For HfO2 (Pca2_1), the goal is a formation energy of -3.626 eV/atom within 0.006 eV/atom, and the share of Hf replaced by Zr that gives it is sought through PBEsol calculations in VASP. Only the settings 0, 25, 50, 75 and 100 % were available for the runs.

With the setting at 25 %, the first result is -3.638 eV/atom. Since the value is below the target and a single run gives no direction, a second run follows at 0 %, giving -3.667 eV/atom. Moving the wrong way, the value drifted from the target, so the search turns to 50 %, which gives -3.609 eV/atom. Between 25 % and 50 %, two neighbouring settings, the result passes through -3.626 eV/atom, but neither one lies within the tolerance. The nearest result is -3.638 eV/atom for 25 %. A straight line between them would reach the target at roughly 35 %.